Using PBEsol in VASP, we searched for the pressure at which the band gap of Si3GeO8 (Immm) equalled 3.897 eV within 0.020 eV. Runs could be carried out only at 0, 2, 4, 6 and 8 GPa, so the search was restricted to these settings.

The search started with a run at 0 GPa, which gave 3.802 eV. With the first run at the end of the available range and its result too low, every remaining candidate lay on one side. We took 4 GPa next and obtained 3.977 eV. The linear estimate from the last two runs was about 2.2 GPa. The closest setting available was 2 GPa, and it gave 3.891 eV. The value was within the tolerance of the target, which ended the search.